I search 9 crystals of four elements for a Young's modulus of 100.1 GPa, within 7.0 GPa. Each candidate gets its own MACE-MPA-0+D3(BJ) calculation in MACE. The formation energy of each candidate is known from earlier calculations and appears in the table below.

```
candidate   structure  formation energy (eV/atom)
Y2MgZrO6       P2_1/c                      -3.538
ScBiSeO2         I4mm                      -2.097
RbScHf2O6        Amm2                      -3.319
In8Te2Se5S         Pm                      -0.448
Sc2HfSiO7          Cm                      -3.501
LaScNb2O8          C2                      -3.205
HfTiGe2O8         I-4                      -2.643
BaSrZr2O6       Fm-3m                      -3.448
LuNbSi2O8       I-4m2                      -3.119
```

I let earlier results for crystals of four elements guide the choice. In those, the Young's modulus is mostly lower where the formation energy is higher.

I start with HfTiGe2O8, which gives 216.7 GPa. Too high, so I move to a higher formation energy. In8Te2Se5S has -0.448 eV/atom and comes out at 34.1 GPa. That is too low, so I take a crystal with a lower formation energy next: ScBiSeO2, whose formation energy is -2.097 eV/atom. It gives 52.8 GPa. After three runs, the search ends without a match. The results so far and the rule behind the search point to a crystal with a formation energy between -2.643 eV/atom and -2.097 eV/atom, but none of the untried candidates lies in that range. The closest value comes from ScBiSeO2, at 52.8 GPa.